Selection of a crystal from crystals of space group P-4m2 for a set Young's modulus

The aim was to find which of 8 crystals of space group P-4m2 had a Young's modulus of 69.0 GPa, within 4.0 GPa. The Young's modulus was calculated with r2SCAN+rVV10 in VASP 6.6.1 for one candidate at a time.

Values of the mean nearest-neighbour distance for each candidate were available from earlier calculations and are listed in the following table.

```
candidate  mean nearest-neighbour distance (Å)
SiGeSn2                                  2.617
SiGe3                                    2.417
Mg2SeS                                   2.482
Cd2SeS                                   2.573
TiSiC2                                   1.939
HfSiC2                                   1.993
Si3Ge                                    2.367
InAlSb2                                  2.717
```

The choice of candidates was guided by earlier results for crystals of space group P-4m2, in which the Young's modulus was mostly lower where the mean nearest-neighbour distance was larger.

The search began with SiGe3, which gave a Young's modulus of 143.3 GPa. To lower the result, a candidate with a larger mean nearest-neighbour distance was selected, namely SiGeSn2 (2.617 Å). It gave 97.2 GPa. As the value exceeded the target, the next candidate was InAlSb2, whose mean nearest-neighbour distance was larger at 2.717 Å. The result was 68.2 GPa. The crystal was therefore the one sought, and the search concluded.